# Finding the biaxial strain in the (001) plane that gives Mg5ZnO6 (C2/m) the desired density

At which biaxial strain in the (001) plane does the density of Mg5ZnO6 (C2/m) come to 4.17 g/cm³, within 0.01 g/cm³? The question was answered with PBEsol calculations carried out in VASP. Runs are available at -2.4, -1.2, 0, +1.2 and +2.4 % and at no other settings, which means the setting in question can only be one of these.

The initial run is made at -2.4 % and gives 4.30 g/cm³.

It is known that stretching a crystal usually lowers its density. With the current value too high, this pointed the search toward -1.2 %, and the run there gave 4.23 g/cm³.

Drawing a straight line through the two most recent points puts the target at roughly -0.2 %, and the run at 0 %, the nearest available setting, yields 4.17 g/cm³.

This satisfies the tolerance, and the search is complete.

Each run mentioned above appears in the table that follows, listed in the sequence in which it was made.

```json
[
  {"strain (%)": -2.4, "density (g/cm³)": 4.30},
  {"strain (%)": -1.2, "density (g/cm³)": 4.23},
  {"strain (%)": 0, "density (g/cm³)": 4.17}
]
```